# Target minimum direct gap for TeO3 (R-3c): search over the strain along [0001] under uniaxial stress

This section finds the strain along [0001] under uniaxial stress that gives TeO3 (R-3c) a minimum direct gap of 1.912 eV. The tolerance is 0.010 eV. r2SCAN calculations in the unnamed code are used. Only the settings 0, +1, +2 and +3 % can be used.

At 0 %, the first run gives 1.980 eV. The search started at an end of the range. That result is too high. The remaining settings all lie on one side. We run +2 % next and obtain 1.826 eV. A straight line through the last two runs reaches the target at about +0.9 %. The nearest available setting is +1 %. It gives 1.907 eV. That is close enough to 1.912 eV. No further runs are needed.